Goal: find the pressure at which the lattice parameter a of AlInAsP (Pmm2) reaches 4.087 Å, within 0.002 Å. Calculations with PBE in GPAW 26.7.0 are used to answer this. Only 0, 0.5, 1 and 2 GPa are available as settings for the runs.

The search starts at 0 GPa, which gives 4.106 Å.

Because pressure usually shortens the lattice parameters, a value that is too high means stepping toward 1 GPa. Result: 4.086 Å.

Close enough to 4.087 Å. Done after two runs.